## Target in-plane stress for Sn3Te2Se4 (P-3m1): search over the biaxial strain in the (0001) plane

The question is at which biaxial strain in the (0001) plane the in-plane stress of Sn3Te2Se4 (P-3m1) reaches -0.8 GPa, within 0.2 GPa. It is answered by PBE+D3(BJ) calculations in GPAW. Runs can be performed at the following settings only: -2, -1, +1 and +2 %.

A starting run at +1 % yields 0.7 GPa.

It is known that more stretching needs more tensile stress. With the current value too high, the search was therefore moved to -2 %, which gave -2.0 GPa.

Linear estimation from the last two runs points to about -0.7 %, so -1 % is used as the nearest setting. This yields -0.9 GPa.

This result is accepted, as it falls within the tolerance of the target. The search required three runs.